### Selecting a crystal by ionisation energy among films that contain silicon

Task: among 9 films that contain silicon, find one with an ionisation energy of 8.37 eV (tolerance 0.10 eV). Method: PBE+D3(BJ), in GPAW 26.7.0, one candidate per run. The crystal structures were relaxed beforehand with PBEsol. Values of band gap from earlier calculations are as follows.

| candidate | crystal structure | film | band gap (eV) |
|---|---|---|---|
| SiO2(0001) | P3_221 | 10.9 Å | 3.8 |
| SiCO4(110) | C222_1 | 4.4 Å | 6.6 |
| K2SiF6(110) | Fm-3m | 11.5 Å | 6.9 |
| SiGe2Sn(11-20) | R3m | 4.1 Å, H-capped | 2.0 |
| SiGeO4(100) | Cmmm | 9.1 Å | 2.4 |
| Si15P2N18(0001) | – | 7 Å, P at the surface | 1.5 |
| SiGe2Pb(11-20) | R3m | 4.2 Å | 0.4 |
| Si2GeN4(010) | P2_1/m | 4.4 Å | 0.7 |
| ZnSiN2(010) | Pna2_1 | 9.4 Å | 2.5 |

In earlier results for films that contain silicon, the ionisation energy is mostly higher where the band gap is larger. This is used to select among the candidates. First, Si15P2N18(0001). Result: 5.80 eV. Too low. Next candidate, larger in band gap: SiCO4(110) (6.6 eV), with 8.25 eV. A straight line through the last two results puts the target at a band gap of about 6.8 eV. Nearest among those left: K2SiF6(110) (6.9 eV), which gives 8.30 eV. The target is 8.37 eV, and this crystal meets it. Total: three runs.